The question is at which biaxial strain in the (001) plane the phonon-limited electron mobility at 300 K normal to the strained plane of AlB2N3 (Cm) comes to 86.3 cm²/(V s), within 0.4 cm²/(V s). It was answered by calculations with r2SCAN+rVV10 using VASP. For the mobility, the bands were fitted to HSE06 in VASP, and the electron–phonon couplings come from a GGA in Quantum ESPRESSO. Results can be obtained at -1, 0, +1 and +2 %, and at no other settings.

Initially, a value of 84.2 cm²/(V s) was obtained at 0 %. As the value was too low and the direction of change was not yet known, a second run was made at +2 %. It gave 77.9 cm²/(V s).

A straight line through the last two runs reaches the target at about -0.7 %. The nearest available setting, -1 %, gave 86.5 cm²/(V s). As this falls within the tolerance, no further settings were examined.